Calculations with r2SCAN, performed in VASP 6.6.1, were used to establish at which thickness of a film with (11-20) faces the density of states near the Fermi level of Zr2S (CdI2 type) came to 1.0 states/eV per atom within a tolerance of 0.1 states/eV per atom. No settings other than 3.5, 7, 10.6 and 14.1 Å could be used for the runs.

Starting at 14.1 Å, the calculation gave a value of 0.6 states/eV per atom. Since the first run already lay at an end of the range and fell below the target, the remaining choices lay on a single side. The search moved to 10.6 Å, where the result was 0.7 states/eV per atom.

Although the previous step moved towards the target, it fell short, and a run at 3.5 Å followed. The result was 1.6 states/eV per atom. The target lay between the results at 3.5 Å and 10.6 Å, so the next run was made at 7 Å, between the two. It gave 0.9 states/eV per atom. As this was within the tolerance, the search stopped at that point.

The runs described above are listed below in the order in which they were made.

```
thickness (Å),DOS within 0.2 eV of the Fermi level (states/eV per atom)
14.1,0.6
10.6,0.7
3.5,1.6
7,0.9
```